The goal is a mean nearest-neighbour distance of 2.520 Å for AlGaNiRu (P4mm), within 0.002 Å. We look for the biaxial strain in the (001) plane that gives it. The runs use PBEsol in VASP. There are runs at -3, -2, -1 and 0 %. Those are the only settings we can use.

First try: 0 %. That gives 2.530 Å.

Right now we are too high. From physics, stretching a crystal usually moves its atoms apart. So the next run should use -2 %. That run gives 2.508 Å.

From a straight line through the last two runs, the target sits at roughly -0.9 %. Running at -1 %, the closest option, gives 2.519 Å.

That is close enough to the target. The search took three runs.